Which of the 10 crystals that contain magnesium has a volume per atom of 19.9 Å³? A result within 0.7 Å³ is accepted, and the volume per atom is obtained for each candidate separately from MACE-MPA-0 calculations in MACE. For all candidates, the mean atomic mass is known in advance. The values are as follows.

| candidate | mean atomic mass (u) |
|---|---|
| MgTiTa2O8 (P2) | 46.84 |
| MgHg3Se4 (Pm) | 117.74 |
| MgCd2Te3 (P3m1) | 105.32 |
| MgCd2SeS2 (P3m1) | 65.37 |
| Lu2MgSnO6 (P4/mmm) | 58.89 |
| MgMn5Se3S3 (P3m1) | 52.67 |
| Mg2SeS (P4/mmm) | 39.91 |
| BaMgSO (R3m) | 52.42 |
| MgCdSn2O6 (Pmn2_1) | 47.01 |
| MgCd (R-3m) | 68.36 |

Earlier results for crystals that contain magnesium show that those with a higher mean atomic mass mostly have a larger volume per atom. This is used to guide the choice of the next candidate. The first candidate chosen is MgCdSn2O6. Its volume per atom is calculated as 11.9 Å³. A value below the target calls for a crystal with a higher mean atomic mass. The choice falls on MgCd (68.36 u), which yields 22.6 Å³. From a linear estimate based on the last two results, the target should be met at a mean atomic mass near 62.97 u. The closest candidate left is MgCd2SeS2, with 65.37 u, for which 26.5 Å³ is obtained. The rule of thumb is not followed by MgCd2SeS2, whose result lies further from the target. Factors other than the mean atomic mass must therefore play a part, and the search is continued. A value above the target calls for a crystal with a lower mean atomic mass. The choice falls on BaMgSO (52.42 u), which yields 20.3 Å³. This result is within the tolerance of the target, so the search among the crystals is complete.